The question is which of 12 crystals that contain tantalum has a maximum zone-centre phonon frequency without LO shift of 221 cm⁻¹, within 20 cm⁻¹. We calculate the maximum zone-centre phonon frequency without LO shift one candidate at a time, with LDA in VASP. Earlier calculations give the volume per atom of each candidate, as listed below.

```
candidate  structure  volume per atom (Å³)
TaAlO4         P-4m2                   9.5
Ba2TaBiO6       I4/m                  15.3
TaNbN2          Imm2                  10.5
TiTaRu2      Heusler                  14.6
TaNb3          Fm-3m                  17.2
TiTaSi2         Pmmm                  14.6
YScTa2O8          C2                  11.2
TaNbAs2         Imm2                  16.9
Ta3W           Fm-3m                  16.7
LuTaO4         I-4m2                  13.7
TaAlPb2O6     P4/mmm                  11.9
K2TaNbO6       Fm-3m                  12.4
```

Among crystals that contain tantalum, a larger volume per atom has mostly gone with a lower maximum zone-centre phonon frequency without LO shift in earlier results. We use this to decide which candidate to try. Our first choice is TaNbAs2. The result is 278 cm⁻¹. We are above the target, so we move to a larger volume per atom and take TaNb3 (17.2 Å³). The result is 214 cm⁻¹. So this is the crystal in question, and no further candidates need to be checked.